We look for a crystal among 11 crystals that contain tin whose mean nearest-neighbour distance is 2.0456 Å, to within 0.0300 Å. Each candidate is calculated in turn with optB88-vdW, using CP2K 2026.2. Each candidate's mean atomic mass, which is known beforehand, is given below.

| candidate | structure | mean atomic mass (u) |
|---|---|---|
| HfSnO3 | R-3 | 69.0 |
| GeSn2Se3S3 | Cm | 71.5 |
| Sn5C3 | Cm | 78.7 |
| SiSn3C4 | P-43m | 54.0 |
| Sn2Pb3O7 | I4/mmm | 80.9 |
| HfSnO4 | I4_1/a | 60.2 |
| CsSnI3 | cubic perovskite | 126.5 |
| Cu2ZnSnS4 | I-42m | 54.9 |
| SnSeS | P-3m1 | 76.6 |
| SnC | P6_3mc | 65.4 |
| SiGe2Sn3C2 | Cmm2 | 69.2 |

The choice of candidates is guided by earlier results for crystals that contain tin, in which a higher mean atomic mass mostly came with a larger mean nearest-neighbour distance.

1. We start with Cu2ZnSnS4, which gives 2.3538 Å.
2. This is too high, so a crystal with a lower mean atomic mass is next: SiSn3C4, whose mean atomic mass is 54.0 u. It gives 2.0391 Å.

This crystal is the one sought, and the search ends with two runs in total.